# Finding the pressure that gives AlH3 (R-3c) a set elastic constant C11

We want the pressure at which the elastic constant C11 of AlH3 (R-3c) reaches 141.4 GPa, within 2.0 GPa. LDA calculations in VASP 6.6.1 answer this. The runs exist for 0, 1.5, 3, 4.5 and 6 GPa, and for no other settings.

The search starts at 0 GPa, with a result of 95.1 GPa.
With the first run placed at the extreme end of the range and its result too low, the search could only move in one direction. 1.5 GPa was therefore tried next, giving 107.2 GPa.
The last two runs give a linear estimate of about 5.7 GPa. We choose 6 GPa, the closest setting, and find 140.8 GPa.
This lies within the tolerance of the target, so the search ends.